At which thickness of a film with (100) faces does the electron affinity of InTlS2 (I4/mcm) reach 4.69 eV, within 0.04 eV? Calculations with PBEsol in GPAW answer this question. With r2SCAN, the crystal structures had been relaxed prior to the calculations reported here. For this search, the permitted settings are 3.9, 7.7, 11.6 and 15.5 Å and no others.

At 11.6 Å, the first run gives 4.83 eV. Too high so far. A single run cannot show the direction, so the next run is at 3.9 Å, which gives 4.14 eV. With the target bracketed by 3.9 Å and 11.6 Å, the run at 7.7 Å follows, giving 4.70 eV. This lies within the tolerance, and the search ends here.

The table below gives every run in the order of execution.

<table>
<tr><th>thickness (Å)</th><th>electron affinity (eV)</th></tr>
<tr><td>11.6</td><td>4.83</td></tr>
<tr><td>3.9</td><td>4.14</td></tr>
<tr><td>7.7</td><td>4.70</td></tr>
</table>